At which biaxial strain in the (0001) plane does the density of Si3N4 (P31c) reach 3.22 g/cm³, within 0.01 g/cm³? Calculations with SevenNet-0 in SevenNet answer this. Calculations are available only at the following settings: -3.6, -2.4, -1.2 and 0 %.

We start at 0 % and obtain 3.12 g/cm³.

So far the result is too low. It is known that stretching a crystal usually lowers its density. The search therefore continues with -1.2 % and obtains 3.17 g/cm³.

The last two runs, joined by a straight line, point to about -2.4 %. The run at -2.4 %, the nearest setting, gives 3.22 g/cm³.

The result is close enough to the target of 3.22 g/cm³, and the search stops here.